### A target density among crystals of two elements

Task: pick out, from 11 crystals of two elements, one with a density of 1.620 g/cm³ (within 0.400 g/cm³). The density comes from PBE runs in GPAW 26.7.0, one crystal per run.

The mean atomic mass of each candidate is known in advance. Here it is.

```
candidate           mean atomic mass (u)
Si2Ge (P-3m1)                      42.93
TiSn (WC type)                     83.29
CaH2 (rutile)                      14.03
GaAs (rock salt)                   72.32
LiAu (CsCl type)                  101.95
InAg (WC type)                    111.34
CaB6 (Pm-3m)                       14.99
NaSi (C2/c)                        25.54
AuPt (R-3m)                       196.03
Ag3Sn (Cu3Au type)                110.58
CaSn (Cmcm)                        79.39
```

Earlier work on crystals of two elements helps here. In those crystals, the density mostly rises as the mean atomic mass rises. So we pick candidates accordingly. CaSn comes first. Its density is 4.296 g/cm³. This is above the target. Next comes GaAs, whose mean atomic mass is lower: 72.32 u. It gives 6.107 g/cm³. So GaAs moved us away from the target. The rule of thumb fails here, and the mean atomic mass is not the whole story. The search goes on. A lower mean atomic mass should bring the value down. So we try NaSi, at 25.54 u. The result is 1.749 g/cm³. That matches 1.620 g/cm³. The search ends after three runs.